This section searches 16 crystals that contain gallium for one whose mean nearest-neighbour distance equals 2.65 Å, allowing a deviation of 0.04 Å. Each candidate is calculated separately in SIESTA with optB88-vdW.

The table below gives the mean atomic mass of the candidates, known before the search begins.

\begin{tabular}{lrr}
\hline
candidate & structure & mean atomic mass (u) \\
\hline
GaB2As3 & P3m1 & 53 \\
AlGaIn4As6 & P3m1 & 84 \\
AlGa2SbAs2 & I-4m2 & 73 \\
LiGaO2 & P4\_12\_12 & 27 \\
LuGa2Ni2C & I4/mmm & 74 \\
TiGa & P4/mmm & 59 \\
AlGaInAs3 & P3m1 & 73 \\
Zn2GaCuTe4 & I-42m & 97 \\
Ga2CO & P3m1 & 42 \\
Li2GaPt & F-43m & 70 \\
La3GaIn4 & I4/mcm & 118 \\
Ga2PN & P-6m2 & 46 \\
GaBN2 & R3m & 27 \\
GaInAsP & P222\_1 & 73 \\
LiLu4GaS8 & F-43m & 74 \\
GaAs & zinc blende & 72 \\
\hline
\end{tabular}

Among crystals that contain gallium, a higher mean atomic mass has generally been found to accompany a larger mean nearest-neighbour distance in earlier results. The selection of candidates is guided accordingly. Starting with GaInAsP, the calculated mean nearest-neighbour distance is 2.50 Å. To raise the result, a candidate with a higher mean atomic mass is selected, namely AlGaIn4As6 (84 u). It yields 2.59 Å. A straight line through the last two results places the target at a mean atomic mass of about 91 u. Of the remaining candidates, Zn2GaCuTe4 comes nearest, with 97 u, and it gives 2.63 Å. The calculation for Zn2GaCuTe4 gives 2.63 Å, which satisfies the target of 2.65 Å. The search thus ends after three runs.